We searched for the biaxial strain in the (0001) plane at which the strain normal to the plane of NaLi5P2 (P3m1) equals 1.251 % to within 0.100 %. All runs used PET-OMAD-S as implemented in UPET. Calculations are available only at -2, -1, +1 and +2 %.

The initial run at +2 % resulted in -0.957 %. So far the result is too low. It is known that a crystal that is stretched in a plane usually gets thinner across it. The search therefore moves to +1 %. There the value is -0.529 %. A linear estimate from the last two runs places the target near -3.2 %. We used the nearest available setting, -2 %, and obtained 1.281 %. This meets the tolerance. In total, the search required three runs.